The target is a minimum direct gap of 0.31 eV for Cd3Te2Se (I-4m2), within 0.01 eV, and the variable to adjust is the strain along [100] under uniaxial stress. Each run was a calculation with PBEsol in VASP. For this part of the report, the only settings that could be modelled were -3.6, -2.4, -1.2 and 0 %.

Starting at 0 % gives a value of 0.48 eV. The first run used the setting at one end of the available range, and the value it gave was too high. This meant that only the settings on one side of it were left to try, so the next run used -2.4 %, which gave 0.38 eV. A linear estimate based on the last two runs gives about -4.1 %. The nearest available setting is -3.6 %, and there the result is 0.32 eV. The result is within the tolerance of the target, so the search finished after three runs.